At which biaxial strain in the (0001) plane does the density of Si3Ge3N8 (P-6) reach 4.180 g/cm³, within 0.010 g/cm³? Calculations with PET-OMAD-S in UPET answer this. We are restricted to the settings -2, -1, 0, +1 and +2 %, since these are the only ones for which calculations can be run.

The search starts at +1 %, where the calculation gives 4.251 g/cm³. The value so far is too high. Since stretching a crystal usually lowers its density, the next setting lies on the side that corrects this, and it is +2 %. It gives 4.184 g/cm³. That is within the tolerance, and the search stops here.